The question for LaRh3B (Pm-3m) is at which strain along [001] under uniaxial stress its minimum optical phonon frequency reaches 71 cm⁻¹, within 1 cm⁻¹. We answer it with PBEsol calculations in the unnamed code. We cannot choose the setting freely, because runs are possible only at 0, +0.75, +1.5 and +2.25 %.

We start at 0 % and obtain 97 cm⁻¹. Since the first run, made at the end of the range, gave a value that was too high, every setting that could lower it lies on the same side. We take +0.75 % next and find 90 cm⁻¹. Drawing a straight line through the last two results, we expect the target near +2.79 %. We run the closest available setting, +2.25 %, and obtain 71 cm⁻¹. The result therefore meets the target of 71 cm⁻¹ within the tolerance, and we end the search.